**Finding the pressure that gives MgO (rock salt) a chosen minimum direct gap**

The minimum direct gap of MgO (rock salt) is to be brought to 5.71 eV, within 0.03 eV, by a suitable choice of pressure. The calculations use r2SCAN in Quantum ESPRESSO 7.5. The calculations start from structures that had been relaxed beforehand with PBEsol. Runs are possible at 0, 3, 6 and 12 GPa, and not at any setting in between.

At 0 GPa, the first run yields 5.54 eV. The search began at the edge of the available settings, where the result came out too low. This leaves one direction open, and the run with 6 GPa gives 5.90 eV. Following a straight line through the last two runs, the target lies near 2.8 GPa. The next run uses 3 GPa, the nearest setting, and gives 5.72 eV. This is within the tolerance of the target, so the search ends after three runs.